Calculations with PET-OMat-S in UPET 0.3.1 were made to find at which share of Ta replaced by Nb the formation energy of TaVN2 (P-6) would come to −1.033 eV/atom, with a tolerance of 0.004 eV/atom. No settings other than 0, 33.3, 66.7 and 100 % could be used for the runs.

The value obtained in the first run, at 0 %, was −1.112 eV/atom. The opening run sat at the limit of the available settings and fell short of the target. With every remaining setting lying on one side, 33.3 % followed and gave −1.082 eV/atom.

The last two runs, joined by a straight line, pointed to about 88 %. The next run was therefore made at 100 %, the nearest setting available, and gave −1.032 eV/atom. Since the value was within the tolerance, the search concluded, having required three runs in all.